# A search among single layers for a chosen ionisation energy

Among 11 single layers, I wanted to find one with an ionisation energy of 6.4 eV, allowing 0.1 eV. Rather than calculating all of them, I computed the ionisation energy with HSE06@PBE in GPAW for one candidate after another. The crystal structures used here had previously been relaxed with rev-vdW-DF2.

For each candidate I already have the band gap from previous calculations, which the following table lists.

\begin{tabular}{lr}
\hline
candidate & band gap (eV) \\
\hline
Ag2ReCl6 & 2.5 \\
CdPbBr4 & 3.8 \\
BN & 5.7 \\
GePbS3 & 3.1 \\
Ge2NCl & 1.4 \\
BAs & 1.2 \\
WCl2O2 & 3.3 \\
InB2N3 & 4.3 \\
CaCl2 & 7.6 \\
BP & 1.4 \\
LiAgReI6 & 1.8 \\
\hline
\end{tabular}

Earlier results for single layers show that those with a larger band gap mostly have a higher ionisation energy. I use this to guide the choice of the next candidate.

For BAs, the first candidate, I obtain 5.1 eV. As the value is too low, I went on to WCl2O2, whose band gap of 3.3 eV is larger. The calculation gives 9.0 eV. A linear estimate from the last two results places the target near a band gap of 1.9 eV. The closest remaining candidate is LiAgReI6 (1.8 eV), which gives 6.4 eV. That matches the target of 6.4 eV, and the search among the crystals is complete.